# Searching crystals that contain calcium for a given elastic constant C33

The workflow calculates the elastic constant C33 of 11 crystals that contain calcium, one at a time. It stops when a result lies within 7 GPa of 106 GPa. The calculations use PBE in CP2K. Earlier calculations give the volume per atom for every candidate. They are listed below.

| candidate | structure | volume per atom (Å³) |
|---|---|---|
| BaCaO2 | P-6m2 | 17.958 |
| Ca3Se2S | P-6m2 | 25.960 |
| Ca2NF | P-3m1 | 16.128 |
| Ca2PbH6 | P-3m1 | 14.323 |
| K2CaIN | P4/mmm | 31.551 |
| CaSi2 | P6/mmm | 20.452 |
| BaCa2AsP | P4mm | 36.616 |
| CaC2 | I4/mmm | 16.074 |
| Ca2PbCl6 | P-3m1 | 27.231 |
| CaAs2O6 | P-31m | 12.194 |
| CaZnO2 | P-6m2 | 14.392 |

Earlier results for crystals that contain calcium show that those with a larger volume per atom mostly have a lower elastic constant C33. This guides the choice of candidates.

The first candidate is Ca2PbCl6. Its elastic constant C33 comes out as 47 GPa.

This result is too low. The next candidate therefore has a smaller volume per atom. It is BaCaO2, with a volume per atom of 17.958 Å³. Its result is 216 GPa.

A straight line through the last two results puts the target at a volume per atom of about 23.994 Å³. Among the remaining candidates, Ca3Se2S comes nearest, at 25.960 Å³. It gives 115 GPa.

The interval for the wanted volume per atom is now bounded by 25.960 Å³ and 27.231 Å³. This interval follows from the results so far and the search rule. No untried candidate lies inside it, so the search ends here. In total, three runs were made. The nearest value came from Ca3Se2S, at 115 GPa.